**SrBi2O6 (P-31m): adjusting the pressure to obtain a set minimum direct gap**

I wanted to know at which pressure the minimum direct gap of SrBi2O6 (P-31m) would come to 2.797 eV, within 0.001 eV. This was worked out with MVS calculations in VASP. The atomic positions and cell shapes came from an earlier relaxation with r2SCAN. Because runs were possible at 0, 3, 6, 9 and 12 GPa only, the search was restricted to this set of settings.

At 0 GPa, the first calculation gave 2.610 eV. The value from the first run was too low, and that run had been made at one end of the range of settings. This left only settings on one side, and of these 3 GPa was run next, giving 2.696 eV. The last two runs, joined by a straight line, pointed to about 6.5 GPa. Since the nearest available setting was 6 GPa, the run was made there. It gave 2.768 eV. Moving in the same direction, the next run was made at 9 GPa, further on than before. It gave 2.794 eV. The last step had not gone far enough, although the direction was correct. The next run, at 12 GPa, gave 2.797 eV. This result was close enough to the target of 2.797 eV, and the search was stopped after five runs.